Which of 11 crystals of space group Imm2 has a minimum optical phonon frequency of 79 cm⁻¹, within 5 cm⁻¹? We calculate the minimum optical phonon frequency for one candidate at a time with SevenNet-l3i5 in SevenNet.

The table below shows the bulk modulus of each candidate, as found in earlier calculations.

```
candidate,bulk modulus (GPa)
ScAlGaN3,215
Si3GeC2,118
In5Sb2As2P,43
CdHg4Te5,34
SrCaHf2O6,159
Mg7Te2Se2S3,43
SiGeSnPbO8,178
Al2Ga3AsP4,75
Zn3CdHgSe5,50
YSc2In2N5,168
TiMoP2,165
```

Earlier results on crystals of space group Imm2 show bulk modulus and minimum optical phonon frequency rising together in most cases. So a higher bulk modulus points to a higher minimum optical phonon frequency. The first candidate is Mg7Te2Se2S3. Its minimum optical phonon frequency comes out as 37 cm⁻¹. The result falls short of the target, so a higher bulk modulus is needed. Si3GeC2 has 118 GPa and gives 148 cm⁻¹. A straight line through the last two results puts the target at a bulk modulus of about 71 GPa. The closest remaining candidate is Al2Ga3AsP4, at 75 GPa. It gives 79 cm⁻¹. So this crystal is the one. The search took three runs.